**A search of films that contain zirconium by work function**

I used PBEsol in VASP to find which of 11 films that contain zirconium reaches a work function of 2.924 eV. The tolerance was 0.070 eV, and each run covered one candidate. Each candidate's mean nearest-neighbour distance is known from earlier calculations, as follows:

```
candidate       crystal structure    film  mean nearest-neighbour distance (Å)
ZrMoN2(11-20)               P-6m2   4.5 Å                               2.0389
ZrGeTe(100)                P4/nmm   3.9 Å                               2.7015
Zr2HfN3(001)                 Immm  19.3 Å                               2.2155
ZrSi2(001)                   Cmcm   7.3 Å                               2.5122
Zr5HfN6(010)                 C2/m   9.6 Å                               2.1918
Zr5C2N3(100)                 C2/m   3.6 Å                               2.1346
ZrTa(010)                    Cmmm   9.5 Å                               2.8409
Zr2SnC(11-20)            P6_3/mmc   6.7 Å                               2.3815
Zr2NbN3(10-10)              P-3m1  11.0 Å                               2.1380
ZrAg(001)                  P4/nmm  19.6 Å                               2.8670
ZrHfSi2(110)               P4/mmm   8.0 Å                               2.6211
```

The choice was guided by earlier results for films that contain zirconium. In those, a larger mean nearest-neighbour distance mostly came with a larger work function. The first candidate is Zr5C2N3(100). Its work function comes out as 2.772 eV. The value is too low. Next came Zr5HfN6(010), with a larger mean nearest-neighbour distance of 2.1918 Å. That gives 2.748 eV. With Zr5HfN6(010), the rule of thumb failed. Other factors besides mean nearest-neighbour distance matter here. Since the value is below the target, the search moves to a larger mean nearest-neighbour distance. Zr2HfN3(001), at 2.2155 Å, yields 2.931 eV. This is the one. The search among the crystals stops here.